### Selection of crystals that contain tin by elastic constant C44

The task is to identify which of 13 crystals that contain tin has an elastic constant C44 of 29.5 GPa, within 2.0 GPa. The elastic constant C44 is calculated for one candidate at a time with PET-MAD-S 1.6 in UPET. The following table summarises the volume per atom of the candidates, taken from earlier calculations.

```json
[
  {"candidate": "TlCuSn2P4", "structure": "I-4", "volume per atom (Å³)": 23.8},
  {"candidate": "SiGeSn2", "structure": "P-4m2", "volume per atom (Å³)": 28.2},
  {"candidate": "ZnCdSnPbAs4", "structure": "I-4", "volume per atom (Å³)": 27.5},
  {"candidate": "GeSn2C", "structure": "P-4m2", "volume per atom (Å³)": 21.8},
  {"candidate": "Ag2AuSn", "structure": "F-43m", "volume per atom (Å³)": 19.0},
  {"candidate": "Be2SiSnAs4", "structure": "I-4", "volume per atom (Å³)": 20.6},
  {"candidate": "HfPdSn", "structure": "half-Heusler", "volume per atom (Å³)": 21.0},
  {"candidate": "InAu3Sn4", "structure": "P-3m1", "volume per atom (Å³)": 24.6},
  {"candidate": "SnPbSeS", "structure": "P3m1", "volume per atom (Å³)": 28.5},
  {"candidate": "ZnSn2Te3", "structure": "P-3m1", "volume per atom (Å³)": 29.1},
  {"candidate": "Cd2SnPb2Te5", "structure": "R3m", "volume per atom (Å³)": 31.7},
  {"candidate": "Cs2SnI6", "structure": "Fm-3m", "volume per atom (Å³)": 44.9},
  {"candidate": "SnNF", "structure": "half-Heusler", "volume per atom (Å³)": 11.8}
]
```

The selection relies on a trend seen in earlier results for crystals that contain tin: those with a larger volume per atom mostly have a lower elastic constant C44.

The initial candidate is InAu3Sn4, which gives 10.9 GPa. The result lies below the target, so Ag2AuSn is taken next because of its smaller volume per atom of 19.0 Å³. It gives 27.2 GPa. With the result too low, a candidate with a smaller volume per atom is selected, namely SnNF at 11.8 Å³. It yields 28.2 GPa. This is the crystal that was sought, and the search ends.